### Pressure and the lattice parameter a of AlB2PN2 (P-6m2)

At which pressure does the lattice parameter a of AlB2PN2 (P-6m2) reach 2.986 Å, within 0.001 Å? PBE+D3(BJ) calculations in ABINIT 10.8.3 are used to find out. Runs are available only at 0, 1, 2 and 3 GPa.

The first run, at 2 GPa, gives 2.982 Å.

The last result is too low. Given that pressure usually shortens the lattice parameters, the search continues with 1 GPa. The result there is 2.986 Å.

The value falls inside the tolerance, and the search ends here.